At which biaxial strain in the (0001) plane does the mean nearest-neighbour distance of ZnSiN2 (P3m1) come to 1.7860 Å, to within 0.0010 Å? This is answered here by PET-OMat-S calculations using UPET. The available settings are restricted to -1.2, 0, +1.2 and +2.4 %.

The first run, at 0 %, gives 1.7937 Å. A value that is too high has been obtained up to this point. Given that stretching a crystal usually moves its atoms apart, the next run is made at -1.2 %. The result is 1.7857 Å. With this result inside the tolerance, the search is complete after two runs.